For Ti3SeS2 (P-6m2), the strain along [0001] under uniaxial stress is varied until the uniaxial stress comes to 0.81 GPa within 0.10 GPa, with each run calculated by GFN1-xTB in tblite 0.8.0. The available settings are -1, -0.5, +0.5 and +1 %, and runs at settings in between are not possible.

The first run, at −0.5 %, gives −0.62 GPa. So far the result is too low. It is known that more stretching needs more tensile stress. Following this, the search moves to +0.5 % and obtains 0.55 GPa. Since the value moved the right way but fell short, +1 % is tried next, with a result of 1.13 GPa. At this point the search stops with no setting inside the tolerance. For the neighbours +0.5 % and +1 % the results enclose 0.81 GPa, and the nearer one is +0.5 %, with 0.55 GPa. Drawing a straight line between the two results gives about +0.72 % for the target.